Goal: find, among 14 crystals of space group P3m1, a crystal whose minimum direct gap is within 0.100 eV of 2.753 eV. The minimum direct gap of each candidate is calculated separately with LDA in FLEUR MaX-R8.1. Lattice parameters and atomic positions were fixed at the values from a PBE relaxation. Already available is the mean atomic mass of every candidate, as shown below.

```
candidate  mean atomic mass (u)
CsAu3SbCl                   147
ZnCd2Se3                     88
LiYTeO                       60
AlBN2                        16
ZnSiN2                       30
ZnCdTe2                     108
AlBP2                        25
Si4GeC5                      25
SiGe2                        58
LuYO3                        62
LiYSeO                       48
SiC                          20
LiYSO                        36
LiAlO2                       16
```

Earlier results show a trend for crystals of space group P3m1. Those whose mean atomic mass is higher mostly have a smaller minimum direct gap, and this guides the selection.

The first candidate is ZnSiN2, with a minimum direct gap of 0.715 eV.

Too low. Next is AlBN2, whose mean atomic mass is lower at 16 u. Result: 4.995 eV.

Since the value is above the target, the next candidate has a higher mean atomic mass: AlBP2 at 25 u, giving 1.183 eV.

Joining the last two results by a straight line gives a mean atomic mass of roughly 21 u. Among those left, SiC is nearest at 20 u. It yields 2.812 eV.

With this result the crystal in question is found, after four runs.